# Tuning the change in volume per atom of Hf3Nb3C4 (P3m1) by pressure

At which pressure does the change in volume per atom of Hf3Nb3C4 (P3m1) reach -1.913 %, within 0.200 %? Calculations with MACE-MPA-0 in MACE answer this. The settings open to calculation are 4, 8, 12 and 16 GPa, and no others.

First run at 16 GPa: -6.305 %.

The result of the first run, made at an end of the range, is too low. Only settings on one side are left, and 8 GPa comes next, giving -3.468 %.

By a straight line through the last two runs, the target lies near 3.6 GPa. At 4 GPa, the nearest available setting, the result is -1.834 %.

This meets the target within the tolerance. The search ends after three runs.